Our task is to find the biaxial strain in the (001) plane that brings the density of Fe3CoB4 (Pm) to 7.23 g/cm³, within 0.01 g/cm³. Each trial is a calculation with PET-OMat-S, run in UPET. Not every setting can be computed. The runs are limited to -2.25, -1.5, -0.75 and 0 %.

We start at 0 %. The result is 7.08 g/cm³. Here the result is too low. Since stretching a crystal usually lowers its density, we can tell where to look rather than guess. The next run uses -0.75 %, and it yields 7.13 g/cm³.

The last two runs define a straight line. It meets the target at about -2.25 %, so we take the nearest setting, -2.25 %. The result is 7.23 g/cm³. That value is near enough to the target, so we stop after three runs.